# Adjusting the biaxial strain in the (0001) plane to set the density of ZnS (R3m)

At which biaxial strain in the (0001) plane does the density of ZnS (R3m) reach 4.24 g/cm³, within 0.01 g/cm³? Calculations with PBEsol in the unnamed code answer this. For this question the available settings are -0.8, 0, +0.8 and +1.6 %, and the answer must be drawn from among them.

At 0 %, the starting point, the result is 4.21 g/cm³. The value so far is too low. Since stretching a crystal usually lowers its density, the next setting lies on the side that corrects this, and it is -0.8 %. It gives 4.26 g/cm³. Between the results for -0.8 % and 0 %, which are neighbours among the available settings, lies the target of 4.24 g/cm³. Neither result falls within the tolerance, so no setting satisfies the search. The nearer is -0.8 %, giving 4.26 g/cm³, and a straight line between the two results would reach the target at about -0.48 %.